Matching a target electron affinity within a set of films with (001) faces

Which of 10 films with (001) faces has an electron affinity of 3.59 eV, within 0.10 eV? We calculate the electron affinity with PBEsol in GPAW, one candidate after another. For each candidate, the band gap is already known from earlier calculations:

```
candidate       crystal structure                     film  band gap (eV)
Ca3In2As4(001)               Pnnm                    4.3 Å          0.949
Al4SiO8(001)                 C2/m                   22.1 Å          2.625
CaSeO4(001)                I4_1/a                    8.7 Å          3.556
K2Na3Cl5(001)                   –   14 Å, K at the surface          4.751
MgF2(001)                  rutile                    4.6 Å          5.690
Si(001)                   diamond         12.2 Å, H-capped          0.981
MgO(001)                rock salt                    6.3 Å          3.541
SiGe2(001)                   C2/c          6.5 Å, H-capped          1.098
CsCl(001)               rock salt                    3.4 Å          4.525
CaCl2(001)                      –  10 Å, Ca at the surface          5.057
```

For films with (001) faces, earlier results link a larger band gap to a mostly smaller electron affinity, and the search relies on this link.

Our first calculation, for MgO(001), gives an electron affinity of 1.74 eV. This is too low, so we turn to a crystal with a smaller band gap: Si(001), with 0.981 eV, which gives 3.96 eV. From a linear estimate through the last two results, the target lies at a band gap of about 1.408 eV. The closest remaining crystal, SiGe2(001) (1.098 eV), gives 3.58 eV. The result matches the target within the tolerance, which identifies this crystal as the one sought.